# Matching a set change in volume per atom among cadmium-doped crystals that contain tin

Target: a change in volume per atom of 1.054 %, within 0.100 %, among 11 cadmium-doped crystals that contain tin. Calculations run one candidate at a time, with PBE in VASP.

Each candidate and its distance to the site's neighbours, computed earlier:

| candidate | crystal structure | defect | mean distance to neighbours (Å) |
|---|---|---|---|
| Cu2SnBi | P-6m2 | Cd-doped, cell of 32 atoms | 2.82 |
| AlCuSn2O6 | R3 | Cd-doped, cell of 40 atoms | 2.28 |
| HfZn2SnO6 | R3 | Cd-doped, cell of 40 atoms | 2.19 |
| Mg4SiSnO8 | F-43m | Cd-doped, cell of 28 atoms | 2.27 |
| InCu4Au3Sn4 | P4mm | Cd-doped, cell of 24 atoms | 2.94 |
| La3Sn | Cu3Au type | Cd-doped, cell of 32 atoms | 3.61 |
| ZnSnAsP | Pmm2 | Cd-doped, cell of 32 atoms | 2.60 |
| LiAg2Sn | Heusler | Cd-doped, cell of 32 atoms | 2.97 |
| Li2ZnSnSe4 | I-4 | Cd-doped, cell of 32 atoms | 2.66 |
| Cu2ZnSnS4 | I-4 | Cd-doped, cell of 32 atoms | 2.54 |
| Tl2SnAs2S6 | P-3 | Cd-doped, cell of 33 atoms | 2.57 |

Guide for the choice: in earlier results for cadmium-doped crystals that contain tin, distance to the site's neighbours and change in volume per atom mostly move in opposite directions, a larger distance to the site's neighbours with a smaller change in volume per atom.

1. Cd-doped La3Sn is calculated first and gives 0.212 %.
2. To raise the result, the next crystal has a smaller distance to the site's neighbours: Cd-doped LiAg2Sn, at 2.97 Å. Its calculation gives 1.010 %.

Close enough to 1.054 %, so this crystal is the one looked for.